To find the share of Zn replaced by Mg at which Zn2SeS (P-4m2) attains a mean nearest-neighbour distance of 2.42 Å, within 0.01 Å, we performed a series of PET-OMat-S+D3(BJ) calculations with UPET 0.3.1. Since runs are possible only at 0, 25, 50, 75 and 100 %, the answer is restricted to these values.

The first calculation, at 0 %, gives 2.37 Å. With the first run at the edge of the range giving too low a value, the search could continue in one direction only, and the run at 50 % then gave 2.40 Å.

A straight line through the last two results reaches the target at about 83 %. The nearest available setting is 75 %, which gives 2.42 Å. This is close enough to the target of 2.42 Å to fall within the tolerance, which ended the search.